Matching a target Young's modulus within a set of crystals of four elements

We search 11 crystals of four elements for a crystal with a Young's modulus of 76.5 GPa, accepting deviations up to 9.0 GPa. Each candidate is calculated separately with PBEsol in the unnamed plane-wave code.

The table below gives, for each candidate, the mean nearest-neighbour distance obtained in earlier calculations.

| candidate | mean nearest-neighbour distance (Å) |
|---|---|
| ZnCdHgSe3 (Imm2) | 2.5475 |
| Pb8Te4SeS3 (R-3m) | 3.0429 |
| ZnAlAsS (R3m) | 2.3555 |
| LaSc2RuO6 (R3) | 2.0606 |
| Ba2ZrGeO6 (P4/mmm) | 2.1338 |
| MnFeNi5Pd (Immm) | 2.5198 |
| Zn3HgTe2Se2 (P3m1) | 2.5368 |
| CrFeCoGe (F-43m) | 2.4410 |
| HfNbCN (P4/mmm) | 2.2331 |
| GaIn4As2P3 (Imm2) | 2.5257 |
| AlB2SbAs2 (P3m1) | 2.2004 |

Since earlier results for crystals of four elements show a lower Young's modulus mostly accompanying a larger mean nearest-neighbour distance, this relation serves as a guide in the search. For ZnAlAsS, with which the search opens, the result is 94.6 GPa. Because the last result is too high, we move to MnFeNi5Pd, whose mean nearest-neighbour distance of 2.5198 Å is larger. The calculation yields 271.8 GPa. Contrary to the guiding rule, MnFeNi5Pd moved the result away from the target, indicating that more than the mean nearest-neighbour distance is involved. We continue with the remaining candidates. Since the result lies above the target, we turn to a crystal with a larger mean nearest-neighbour distance, namely Pb8Te4SeS3 at 3.0429 Å. It gives 72.8 GPa. This lies within the tolerance around the target of 76.5 GPa, so this crystal is the one sought, found after three runs.